**Share of Bi replaced by Sb required for a chosen band gap in BiI3 (R-3)**

We looked for the share of Bi replaced by Sb that brings the band gap of BiI3 (R-3) to 2.697 eV (tolerance 0.030 eV), calculating with HSE06 in VASP. The crystal structures had been relaxed beforehand with PBE+D3(BJ). Only 0, 25, 50, 75 and 100 % can be used as settings for the runs.

Starting at 100 %, we obtain 2.560 eV. The opening run used the end setting and fell short. Only one side of the range is left to try, so the next run uses 75 %, giving 2.624 eV. Drawing a straight line through the last two results suggests about 46 %. The nearest setting we can use is 50 %, giving 2.705 eV. This is close enough to 2.697 eV, and the search ends after three runs.